Target bulk modulus: a search through crystals of space group Pm

Target: a bulk modulus of 33 GPa, within 6 GPa. Candidates: 9 crystals of space group Pm. Each is calculated in turn with MACE-MPA-0 in MACE. Known values of the volume per atom from earlier calculations are listed for all candidates.

| candidate | volume per atom (Å³) |
|---|---|
| Ti2CoWSi4 | 13.7 |
| AlGaIn6P8 | 25.2 |
| Sn2BiSb3Te8 | 32.6 |
| CoNi5PdIrSi8 | 12.7 |
| Co5Cu2Ag | 12.1 |
| ZrHfTa2O8 | 11.1 |
| MgZnCd2SO3 | 17.1 |
| Sc4GaInN6 | 11.4 |
| Mg2Hg2TeSe3 | 30.6 |

Among crystals of space group Pm, a larger volume per atom mostly goes with a lower bulk modulus. Earlier results show this. The search uses it as a guide.

The first calculation is for Co5Cu2Ag. The result is 159 GPa. Since the value is too high, Mg2Hg2TeSe3 follows. Its volume per atom of 30.6 Å³ is larger. The calculation gives 40 GPa. The target should lie near a volume per atom of 31.7 Å³, by a straight line through the last two results. Sn2BiSb3Te8 has 32.6 Å³, the nearest value left. The calculation gives 34 GPa. This crystal is the one sought. The search ends after three runs.